The aim here is to find the biaxial strain in the (001) plane that gives NiCu3 (Pmmm) a Fermi velocity of 5.00 ×10⁵ m/s, within 0.01 ×10⁵ m/s. I ran the calculations with PBE in GPAW. Runs can be done at -3.6, -2.4, -1.2 and 0 % and at no other setting.

My first run was at 0 %. It gave 4.88 ×10⁵ m/s.
My first run used a setting at one end of the available range, and its value was already too low. That left only the settings on one side, so I ran -1.2 % next, which gave 4.91 ×10⁵ m/s.
The direction was right, but the step was too short, so the next run was at -2.4 %. It gave 4.99 ×10⁵ m/s.
Since this lies within the tolerance, no further runs were needed. The search took three runs in total.